Exercise: at which strain along [001] under uniaxial stress does the density of IrO2 (rutile) reach 11.137 g/cm³, within 0.005 g/cm³? Calculations with MACE-MPA-0 in MACE answer this. We may compute the crystal at -1, 0, +1 and +2 % and at no other setting.

Run 1, at 0 %, gives 11.171 g/cm³. The value is too high. We know that stretching a crystal usually lowers its density, so +2 % is the setting to try, and it yields 11.098 g/cm³.

Drawing a straight line through the last two points puts the target near +0.9 %. We run the nearest setting, +1 %, and get 11.136 g/cm³. This matches 11.137 g/cm³ within the tolerance, which ends the search.